## Searching films with (010) faces for a target electron affinity

Among 12 films with (010) faces, the crystal with an electron affinity of 1.926 eV, within 0.090 eV, was searched for by calculating candidates individually with HSE06 in VASP. The structures were not relaxed in this step but had already been optimised with LDA. For reference, the previously calculated band gap of each candidate is given in the table.

<table>
<tr><th>candidate</th><th>crystal structure</th><th>film</th><th>band gap (eV)</th></tr>
<tr><td>SiSe2O6(010)</td><td>P2_1/c</td><td>6.5 Å</td><td>3.799</td></tr>
<tr><td>BaZn2As2(010)</td><td>Pnma</td><td>8.4 Å</td><td>1.473</td></tr>
<tr><td>TiO2(010)</td><td>Pnma</td><td>5.5 Å</td><td>5.203</td></tr>
<tr><td>Bi3SbTe5Se(010)</td><td>Cm</td><td>8.6 Å</td><td>0.780</td></tr>
<tr><td>Os2P2NCl(010)</td><td>Pc</td><td>5.6 Å</td><td>0.757</td></tr>
<tr><td>NbAlO4(010)</td><td>Cmmm</td><td>9.7 Å</td><td>2.894</td></tr>
<tr><td>BiSeI(010)</td><td>Pnma</td><td>8.4 Å</td><td>2.432</td></tr>
<tr><td>Ge5Te4S(010)</td><td>Cm</td><td>6.1 Å</td><td>0.729</td></tr>
<tr><td>KNO3(010)</td><td>Pnma</td><td>5.3 Å</td><td>5.518</td></tr>
<tr><td>ScInCu2O4(010)</td><td>C2/m</td><td>4.8 Å</td><td>1.815</td></tr>
<tr><td>In3As2P(010)</td><td>Imm2</td><td>6.3 Å</td><td>1.064</td></tr>
<tr><td>AlIn2As2P(010)</td><td>Cm</td><td>6.2 Å</td><td>1.070</td></tr>
</table>

Earlier data for films with (010) faces suggest that the band gap and the electron affinity vary in opposite directions: where the band gap is larger, the electron affinity is mostly smaller. The choice of candidates followed this pattern.

We began with SiSe2O6(010), for which the electron affinity was calculated to be 4.065 eV.

To lower the value, a candidate with a larger band gap was selected. KNO3(010), with 5.518 eV, gave 1.906 eV.

As the value lies within the tolerance, this is the crystal sought, found after two runs.